## Search over biaxial strain in the (001) plane for a target band gap in SrTiO3 (cubic perovskite)

We asked at which biaxial strain in the (001) plane the band gap of SrTiO3 (cubic perovskite) reaches 2.848 eV, to within 0.004 eV, and answered this with r2SCANh calculations in VASP 6.6.1. We did not relax the structures again. They had already been relaxed with PBE. The setting can take only the values 0, +0.5, +1 and +1.5 %, and no other values were available for the calculations.

The first run, at +1 %, gives 2.878 eV.

This is too high, and a single run does not show in which direction to move, so a second run was made at +1.5 %. It gives 2.850 eV. This value is close enough to the target of 2.848 eV, and no further runs are needed.